Selecting a crystal from crystals that contain silicon by its volume per atom

Among 13 crystals that contain silicon, we seek one whose volume per atom equals 15.748 Å³ within 0.300 Å³, evaluating the candidates one after another with PBEsol in Quantum ESPRESSO. The mean atomic mass is already known for every candidate and is listed in the table below.

| candidate | structure | mean atomic mass (u) |
|---|---|---|
| ZrPtSi | Pnma | 104.80 |
| YAu2Si2 | I4/mmm | 107.80 |
| LiCuSi2B2 | P-3m1 | 24.71 |
| Ba2SiGeO6 | P2_1 | 47.14 |
| TaCr3Si4 | R3 | 56.16 |
| SiGeO4 | P-42_1m | 27.45 |
| Nb3IrSi4 | Pm | 72.91 |
| ZrSi2N4 | R3m | 29.06 |
| NiPtSi2 | Pm | 77.49 |
| Co4NiSi10 | I4/m | 38.35 |
| Si2GeSnO8 | I-4m2 | 31.29 |
| ZnSiP2 | P-4m2 | 38.85 |
| Hf3IrSi4 | Pm | 105.00 |

Among crystals that contain silicon, a higher mean atomic mass has mostly gone with a larger volume per atom in earlier results, which helped direct the search.

1. For the first candidate, Co4NiSi10, the calculation gives 12.532 Å³.
2. The value falls short of the target, so the next candidate has a higher mean atomic mass. This is Nb3IrSi4, with 72.91 u, and it gives 14.750 Å³.
3. The result is below the target, so NiPtSi2, with a higher mean atomic mass of 77.49 u, is calculated next and gives 13.400 Å³.
4. The result for NiPtSi2 runs against the rule of thumb and away from the target, indicating that the mean atomic mass does not fully determine it. The search proceeds. Since the result lies below the target, we turn to a crystal with a higher mean atomic mass, namely ZrPtSi (104.80 u), which yields 16.029 Å³.

Since this result lies within the tolerance, the crystal is the one sought, and no further candidates were needed.